### Searching crystals that contain carbon for a target density

Among 8 crystals that contain carbon, I look for a density of 5.8 g/cm³ within 0.5 g/cm³. Each candidate is calculated in turn with PBE+D3(BJ) in VASP 6.6.1.

I use the known mean atomic mass of the candidates, given below, to guide the search.

| candidate | structure | mean atomic mass (u) |
|---|---|---|
| Mg2C | CdI2 type | 20.2 |
| Cr2AlC | P6_3/mmc | 35.7 |
| WC | rock salt | 97.9 |
| Ta2C | CdI2 type | 124.6 |
| C3O | Fm-3m | 13.0 |
| HCBr3 | P6_3 | 50.5 |
| PH12C6SN3 | R3m | 8.2 |
| BC | C2/m | 11.4 |

Since earlier results for crystals that contain carbon mostly pair a higher mean atomic mass with a higher density, I use the mean atomic mass to pick which candidate to try.

For the first candidate, WC, the calculation gives 15.8 g/cm³.

With the result above the target, I move to Mg2C, whose mean atomic mass of 20.2 u is lower. The calculation gives 2.1 g/cm³.

From a linear estimate based on the last two results, I expect the target near a mean atomic mass of 41.2 u. The nearest remaining candidate is Cr2AlC, at 35.7 u, which yields 5.5 g/cm³.

This crystal matches the target of 5.8 g/cm³ within the tolerance, so it is the one I was looking for. The search took three runs.